Selecting among crystals of space group F222 by lattice parameter c

Which of 11 crystals of space group F222 has a lattice parameter c of 8.98 Å, within 0.06 Å? The lattice parameter c is calculated with PBE in Quantum ESPRESSO 7.5, one candidate at a time. Known values of the mean atomic mass for all candidates are given below.

```
candidate,mean atomic mass (u)
ScTaGe4,86.1
ZrTiSi4,41.9
TiWSi4,57.3
NbNiSi4,44.0
TiTaGe4,86.6
TiNbSi4,42.2
TiVSi4,35.2
TiMoSi4,42.7
Cd2AuPtPb2,171.9
TiTaSi4,56.9
Cd2CuAuPb2,150.0
```

For crystals of space group F222, earlier results link the mean atomic mass to the lattice parameter c: where the mean atomic mass is higher, the lattice parameter c is mostly larger. The choice of candidates follows this.

1. For TiTaSi4, the first candidate, the lattice parameter c comes out as 8.62 Å.
2. Since the value is below the target, ScTaGe4 is chosen for its higher mean atomic mass of 86.1 u. Its result is 9.03 Å.

This crystal satisfies the target, and no further candidates are needed.